Calculations with LDA in VASP are used to find out at which thickness of a film with (110) faces the minimum direct gap of Ca3BN3 (P4/mmm) equals 0.89 eV, to within 0.01 eV. The crystal structures used here were relaxed beforehand with PBE. Calculations are possible at 5.1, 7.6, 10.1 and 12.6 Å. Settings in between these values are not covered.

A first run is made at 10.1 Å. It gives 0.74 eV. The value is too low. Since one run alone does not tell which direction raises it, a second run follows at 12.6 Å, giving 0.68 eV. Since the value moved further from the target, the direction is reversed and the next run is at 5.1 Å. The result is 0.89 eV. That is close enough to the target of 0.89 eV, and the search stops after three runs.